I search for the biaxial strain in the (001) plane at which the minimum direct gap of AlP (zinc blende) comes to 3.170 eV, accepting a deviation of 0.020 eV. Each run is a PBEsol calculation in Quantum ESPRESSO. The settings available to me are -2, -1, 0, +1 and +2 %, and nothing in between.

The first run, at 0 %, gives 3.133 eV. This is too low, and one run does not tell me which way to go, so I try -2 %. It gives 3.221 eV.

A straight line through the last two runs reaches the target at about -0.8 %. The nearest available setting is -1 %, which gives 3.180 eV. That is close enough to the target of 3.170 eV, and I stop.